Here we search for the biaxial strain in the (111) plane at which the mean nearest-neighbour distance of ScSe (rock salt) equals 2.7271 Å to within 0.0009 Å, using SevenNet-0 in SevenNet. We can only run the calculation at -4.5, -3, -1.5 and 0 %.

To begin with, we calculate at 0 % and get 2.7392 Å. The value so far is too high. Since stretching a crystal usually moves its atoms apart, the next setting to try is -1.5 %, which gave 2.7334 Å. A linear estimate based on the last two runs gives about -3.1 %. The closest available choice is -3 %, which yields 2.7276 Å. That is inside the tolerance for a target of 2.7271 Å, so we stop after three runs.